## Minimum direct gap of crystals of space group Pmc2_1: locating a target value

Search among 8 crystals of space group Pmc2_1 for a minimum direct gap of 3.863 eV, within 0.070 eV. Each candidate is calculated separately with HSE06, using VASP. For each candidate, the volume per atom is already available from previous calculations:

| candidate | volume per atom (Å³) |
|---|---|
| MgZnO2 | 11.9 |
| MgZnTe2 | 31.4 |
| ZnBeTe2 | 25.5 |
| MgAlNO | 11.1 |
| ZnBeS2 | 16.9 |
| ZnAlNO | 11.1 |
| AlCdNO | 12.8 |
| MgZnSe2 | 24.7 |

Within crystals of space group Pmc2_1, earlier results show that candidates with a larger volume per atom mostly have a smaller minimum direct gap. The next candidate is chosen accordingly. First candidate: ZnBeTe2, with 2.716 eV. Too low. Next is a crystal with a smaller volume per atom, namely AlCdNO (12.8 Å³), which gives 2.734 eV. To raise the result, MgAlNO is taken next, with a smaller volume per atom of 11.1 Å³. It gives 4.653 eV. A straight line through the last two results puts the target at a volume per atom of about 11.8 Å³. Of the remaining candidates, MgZnO2 comes nearest (11.9 Å³). It gives 3.815 eV. The result is within the tolerance, so this is the crystal that was looked for.